SiGe (zinc blende): finding the right share of Ge replaced by C for a target transverse speed of sound

At which share of Ge replaced by C does the transverse speed of sound of SiGe (zinc blende) come to 3.93 km/s, give or take 0.05 km/s? We answer this with PBE runs in GPAW 26.7.0. The available settings are limited to 0, 25, 75 and 100 %, and the answer must be sought among these.

At 75 % the first run comes out at 5.48 km/s. That is too high, and one run doesn't show which way to go, so we tried 0 % next. It gives 3.82 km/s. With the target between 0 % and 75 %, the next run is at 25 %. It gives 4.08 km/s. The target of 3.93 km/s falls between the results for 0 % and 25 %, two neighbouring settings, but neither is within the tolerance. The closest is 0 %, at 3.82 km/s. A straight line between the two results reaches 3.93 km/s at about 11 %.